# Finding the share of Rh replaced by Ag that gives ScRh (CsCl type) a chosen entropy at 298 K

Suppose we need the entropy at 298 K of ScRh (CsCl type) to be 37.48 J/(K·mol of atoms), to within 0.50 J/(K·mol of atoms). At which share of Rh replaced by Ag does that happen? Calculations with PET-OMAD-S in UPET 0.3.1 can tell us. You cannot pick any value you like here. Runs are possible at 0, 25, 50, 75 and 100 %, and at no other settings.

To begin, a run at 100 % yields 40.09 J/(K·mol of atoms).

The first run already used a setting at the end of the range, and its value came out too high. That leaves only the settings on one side of it, so the next run uses 50 %. It gives 36.58 J/(K·mol of atoms).

The runs at 50 % and 100 % enclose the target, so we try 75 % between them. The result is 39.13 J/(K·mol of atoms).

At the end we have to accept that no setting fits. The target, 37.48 J/(K·mol of atoms), falls between the results for the neighbouring settings 50 % and 75 %, and neither is within the tolerance. Closest is 50 %, at 36.58 J/(K·mol of atoms). If we join the two results with a straight line, it crosses the target at about 59 %.